The question is which of 12 crystals that contain lutetium has a formation energy of -1.8501 eV/atom, within 0.1000 eV/atom. The formation energy is calculated with PBEsol in the unnamed code, one candidate at a time. Previous calculations provide the mean nearest-neighbour distance for all candidates, as follows:

| candidate | structure | mean nearest-neighbour distance (Å) |
|---|---|---|
| LuYSi2O7 | C2 | 1.74 |
| LuSe | wurtzite | 2.68 |
| Lu3Sb2S | P-3m1 | 2.86 |
| LuZr | Cm | 3.15 |
| LaLuO3 | Pnma | 2.23 |
| LaLuY2O6 | P3m1 | 2.29 |
| LaLuS3 | Pnma | 2.66 |
| LuAuGe | P6_3mc | 2.71 |
| LuAl2GaO6 | C2/m | 1.85 |
| BaLuIO2 | Cmcm | 2.51 |
| La3LuZr4O14 | R-3m | 2.13 |
| LaLuSe3 | Pnma | 2.78 |

In earlier results for crystals that contain lutetium, the formation energy was mostly higher where the mean nearest-neighbour distance was larger. I took this as the guide for the search.

The search begins with LuAl2GaO6, whose formation energy is -2.8276 eV/atom. The result is below the target, so I took LaLuO3, with a larger mean nearest-neighbour distance of 2.23 Å. It gives -3.5416 eV/atom. Contrary to expectation from mean nearest-neighbour distance, the result for LaLuO3 lies further from the target. The search continues with another candidate. Since the value is too low, the next choice is LaLuSe3, whose mean nearest-neighbour distance is larger at 2.78 Å. The result is -1.9184 eV/atom. This is the crystal in question. The search is finished after three runs.